Among 9 crystals of space group Pmc2_1, we seek one whose band gap is 0.587 eV, to within 0.050 eV. Each candidate is calculated in turn with r2SCAN+rVV10, using VASP. The structures on which these results rest had been relaxed with rev-vdW-DF2 beforehand.

The known values of the mean atomic mass for the candidates are given in the following table.

| candidate | mean atomic mass (u) |
|---|---|
| Sn2PI | 98.8 |
| Ge2TeSe | 88.0 |
| Sn2AsI | 109.8 |
| WCl2O2 | 57.3 |
| SrGeS2 | 56.1 |
| Sn2TeSe | 111.0 |
| GePbS2 | 86.0 |
| GeSnS2 | 63.9 |
| Pb2TeSe | 155.2 |

Among crystals of space group Pmc2_1, a higher mean atomic mass has mostly gone together with a smaller band gap in earlier results. We use this tendency to choose among the candidates. The search starts at WCl2O2, whose calculated band gap is 2.094 eV. This is too high, so a crystal with a higher mean atomic mass is taken next: Sn2TeSe, with a mean atomic mass of 111.0 u. It gives 0.610 eV. This crystal is therefore the one sought, and the search ends here.